The strain along [001] under uniaxial stress that brings ZrO2 (I4_1/amd) to a chosen band gap

Which strain along [001] under uniaxial stress puts the band gap of ZrO2 (I4_1/amd) at 3.92 eV, allowing 0.01 eV either way? Runs with PBEsol in VASP provide the answer. The calculations could be run only at -1, -0.5, 0, +0.5 and +1 %.

A first run at 0 % returns 3.89 eV.
So far the value is too low. To learn which way to move, we also run at -0.5 %. That gives 3.86 eV.
A straight line through the last two runs reaches the target at about +0.50 %. The nearest available setting is +0.5 %, which gives 3.92 eV.
That counts as a match for 3.92 eV. The search stops after three runs.

Here are all the runs, in the order they were carried out.

\begin{tabular}{lr}
\hline
strain (\%) & band gap (eV) \\
\hline
0 & 3.89 \\
-0.5 & 3.86 \\
0.5 & 3.92 \\
\hline
\end{tabular}